**Selecting from point defects in crystals that contain selenium by maximum gap near the Fermi level**

Target: a maximum gap near the Fermi level of 1.50 eV, within 0.03 eV, among 8 point defects in crystals that contain selenium. Candidates are run one by one with LAK in VASP. The table lists the distance to the site's neighbours of every candidate, taken from earlier calculations.

| candidate | crystal structure | defect | mean distance to neighbours (Å) |
|---|---|---|---|
| ZrPtSe2S2 | – | 25% I, sheet | 3.2209 |
| Cd4Se3S | P-43m | Br-doped, cell of 32 atoms | 2.9688 |
| Pb6SeS5 | C2/m | 16.7% Bi | 2.9843 |
| ZnCd2SeS2 | Imm2 | 25% In | 2.6447 |
| PbSe | rock salt | 25% Bi | 3.1498 |
| Li4PbSe2I2 | P4/mmm | 25% S | 2.6214 |
| WSeS | – | 25% As, sheet | 2.5656 |
| Bi2Sb2Te4SeS | – | Pb-doped, sheet, cell of 20 atoms | 3.2541 |

Guide for point defects in crystals that contain selenium, from earlier results: a larger distance to the site's neighbours mostly comes with a smaller maximum gap near the Fermi level. Calculated first, ZrPtSe2S2 with 25% I has a maximum gap near the Fermi level of 0.33 eV. To bring the value up, Li4PbSe2I2 with 25% S follows, whose distance to the site's neighbours of 2.6214 Å is smaller. Result: 1.04 eV. Too low, so next is WSeS with 25% As, with its smaller distance to the site's neighbours (2.5656 Å). It comes out at 1.50 eV. The match to 1.50 eV identifies this crystal as the one sought. Three runs were made in all.